**Identifying a crystal with a specified density among crystals of space group P3m1 that contain nitrogen**

Among 14 crystals of space group P3m1 that contain nitrogen, a crystal is sought whose density lies within 0.4 g/cm³ of 14.1 g/cm³. The density is obtained candidate by candidate from MACE-MPA-0 calculations in MACE 0.3.16.

The search can draw on the mean atomic mass, which is known for each candidate and listed below.

```
candidate    mean atomic mass (u)
Sc3AlGa2N6                   32.1
ZnSnN2                       53.0
Al2In4As3N3                  65.0
ZrHfAlN3                     56.5
HfTa3C2N2                    96.7
YAl2GaN4                     33.6
Al2In4P3N3                   54.0
ZrTiMo2N4                    48.4
B6Sb2P3N                     34.6
GaInAsN                      68.4
YScAlN3                      33.8
AlGa3PN3                     38.6
MgGeSbN                      58.2
Ta2W2CN3                     98.0
```

Within crystals of space group P3m1 that contain nitrogen, earlier results suggest that the density is mostly higher where the mean atomic mass is higher. The candidates are chosen with this in mind. The search started from Al2In4As3N3, for which the calculated density is 5.4 g/cm³. Since the value falls short of the target, the next candidate was chosen with a higher mean atomic mass. This is Ta2W2CN3, at 98.0 u, and the result was 15.6 g/cm³. The last two results, taken on a straight line, point to a mean atomic mass of approximately 93.1 u. This is best matched among the remaining crystals by HfTa3C2N2, with 96.7 u. The result was 14.1 g/cm³. This crystal is therefore the one sought, and the search is concluded after three runs.